### On the choice of biaxial strain in the (100) plane that gives YBiSeO2 (Cmcm) a desired density

This section follows a search for the biaxial strain in the (100) plane that gives YBiSeO2 (Cmcm) a density of 7.292 g/cm³, within 0.020 g/cm³, the density being calculated with r2SCAN in the unnamed plane-wave code. The calculations, however, can be carried out only at the settings -1.2, 0, +1.2 and +2.4 %, and the answer must therefore be sought among these values.

Starting at -1.2 %, one obtains 7.682 g/cm³. It is known that stretching a crystal usually lowers its density. With the current value too high, this fixes the side on which the search must continue, and the run with 0 % returned 7.547 g/cm³. Taking the last two results as lying on a straight line gives an estimate of about +2.3 % for the target. The closest setting available is +2.4 %, where the calculation gives 7.290 g/cm³. That is close enough to 7.292 g/cm³, so no further run is needed.